### Search of crystals of space group I4/mmm for a target density

Which of 15 crystals of space group I4/mmm has a density of 15.137 g/cm³ within 0.400 g/cm³? Candidates are calculated one at a time with PBE in VASP 6.6.1.

Known mean atomic mass for all candidates:

| candidate | mean atomic mass (u) |
|---|---|
| ZrAl3 | 43.0 |
| LaB2 | 53.5 |
| TiAl2Co | 40.2 |
| FeCo2 | 57.9 |
| Na5Br4Cl | 47.0 |
| ZrHf4C5 | 86.5 |
| Al2O3 | 20.4 |
| Ni9Sn2Sb | 74.0 |
| Cs2NaBiI6 | 125.9 |
| NbW2 | 153.5 |
| Ni2Mo3Si10 | 45.7 |
| CaNi2P2 | 43.9 |
| SrMnSi2 | 49.7 |
| CaFe2As2 | 60.3 |
| Ta2MoC3 | 82.3 |

Guide for crystals of space group I4/mmm: a higher mean atomic mass mostly means a higher density, according to earlier results.

The first candidate is ZrHf4C5, with a density of 11.360 g/cm³.

To raise the value, a crystal with a higher mean atomic mass is taken: Cs2NaBiI6, at 125.9 u. Its result is 4.252 g/cm³.

Contrary to expectation, the result for Cs2NaBiI6 moved away from the target. This shows that the mean atomic mass does not account for everything. The search continues from here. Since the value falls short of the target, NbW2 is chosen next for its higher mean atomic mass of 153.5 u. Result: 15.265 g/cm³.

This crystal meets the target of 15.137 g/cm³ within tolerance. The search ends after three runs.